### Target mean nearest-neighbour distance for KZnSb (P-6m2) and the biaxial strain in the (0001) plane that gets there

Aim: find the biaxial strain in the (0001) plane at which KZnSb (P-6m2) has a mean nearest-neighbour distance of 3.0544 Å, within 0.0050 Å. The runs use PBEsol in GPAW 26.7.0. The set-up allows 0, +1.5, +3 and +4.5 % only, so any answer has to come from one of these.

A first calculation at 0 % comes out at 2.9555 Å. Because stretching a crystal usually moves its atoms apart, and the current value is too low, +3 % is the setting to try next. It gives 3.0201 Å.

On a straight line through the last two results, the target would lie at about +4.6 %. The nearest setting to hand is +4.5 %. It gives 3.0526 Å. That is near enough to 3.0544 Å. Search finished after three runs.

All runs so far, in the order they were made:

```json
[
  {"strain (%)": 0, "mean nearest-neighbour distance (Å)": 2.9555},
  {"strain (%)": 3, "mean nearest-neighbour distance (Å)": 3.0201},
  {"strain (%)": 4.5, "mean nearest-neighbour distance (Å)": 3.0526}
]
```